Which of 10 films with (110) faces has a surface energy of 0.7 J/m², within 0.1 J/m²? Calculations with r2SCAN in VASP answer this, one candidate at a time.

As a starting point, the following table lists the mean nearest-neighbour distance for each candidate, as known from earlier calculations.

| candidate | crystal structure | film | mean nearest-neighbour distance (Å) |
|---|---|---|---|
| AuSn(110) | CsCl type | 9.9 Å | 2.956 |
| HfTiCN(110) | P4/mmm | 6.6 Å | 2.162 |
| NiSi(110) | P2_13 | 9.5 Å | 2.294 |
| V2In(110) | I4/mmm | 8.9 Å | 2.497 |
| SrB6(110) | Pm-3m | 8.9 Å | 1.871 |
| ZnNi(110) | P4/mmm | 7.5 Å | 2.450 |
| Ta2NbIr(110) | Heusler | 6.8 Å | 2.722 |
| SrPd2BiP(110) | I4mm | 6.6 Å | 2.576 |
| Cs2PtBr6(110) | Fm-3m | 11.7 Å | 2.769 |
| TiTaSi4(110) | F222 | 6.2 Å | 2.437 |

Earlier results for films with (110) faces show that those with a larger mean nearest-neighbour distance mostly have a lower surface energy. This guides the choice among the candidates.

We begin with TiTaSi4(110), for which the calculation gives 2.6 J/m². To bring the result down, a crystal with a larger mean nearest-neighbour distance is chosen, namely AuSn(110) at 2.956 Å, and it yields 0.4 J/m². On a linear estimate from the last two results, the target corresponds to a mean nearest-neighbour distance of roughly 2.885 Å. The closest remaining candidate is Cs2PtBr6(110), at 2.769 Å, which yields 0.1 J/m². With Cs2PtBr6(110) the result moves away from the target rather than towards it. The mean nearest-neighbour distance is thus not all that matters, though it still guides the further search. To raise the result, a crystal with a smaller mean nearest-neighbour distance is chosen, namely SrPd2BiP(110) at 2.576 Å, and it yields 0.7 J/m². The value lies within the tolerance, so this is the crystal the search was meant to find.